The target is a mean nearest-neighbour distance of 2.3503 Å for Pd2TeSe3 (single layer), within 0.0090 Å. The corresponding share of Se replaced by S is located by a sequence of PBE calculations in GPAW. The set of settings at which runs are possible is limited to 0, 33.3, 66.7 and 100 %.

The search begins at 33.3 %, where the value is 2.3942 Å.

As the result is too high and its dependence on the setting is not yet known, a second run follows at 0 %, which yields 2.4767 Å.

A straight line through the last two runs reaches the target at about 51 %. The nearest available setting, 66.7 %, gives 2.3503 Å.

The result is within the tolerance, so the search is complete after three runs.

The following table collects all runs described above, in chronological order.

| share replaced (%) | mean nearest-neighbour distance (Å) |
|---|---|
| 33.3 | 2.3942 |
| 0 | 2.4767 |
| 66.7 | 2.3503 |